# Candidates among crystals of four elements with a prescribed mean nearest-neighbour distance

Which of 12 crystals of four elements has a mean nearest-neighbour distance of 2.0501 Å, within 0.0300 Å? The mean nearest-neighbour distance is calculated for one candidate at a time, with PBEsol in VASP.

The following table gives the known mean atomic mass of each candidate.

| candidate | mean atomic mass (u) |
|---|---|
| Mg2Cd4Te3Se3 (P3m1) | 93.2 |
| BaNi2P2O8 (R-3) | 34.2 |
| GaFeBi2O6 (R3) | 64.0 |
| Cs2SnPbI6 (P4/mmm) | 135.3 |
| Li2TiMoO6 (R3) | 25.4 |
| YScAl2N4 (P1) | 30.5 |
| HfTi2TaSi4 (Pm) | 70.9 |
| LuCdCuAs2 (P3m1) | 100.2 |
| CoNiRu2Si8 (R3m) | 45.4 |
| AuMo2SbO8 (P2) | 53.2 |
| Ag2Pb2TeC (P-6m2) | 128.3 |
| Cu2SiSeS2 (Imm2) | 49.7 |

The choice was guided by earlier results for crystals of four elements, in which the mean nearest-neighbour distance is mostly larger where the mean atomic mass is higher.

The first candidate is HfTi2TaSi4, and its mean nearest-neighbour distance comes out as 2.4943 Å. The last value lies above the target. Moving to a lower mean atomic mass, YScAl2N4 (30.5 u) is calculated, and 2.0664 Å is obtained. The target 2.0501 Å is thereby met, so this crystal was taken as the one looked for.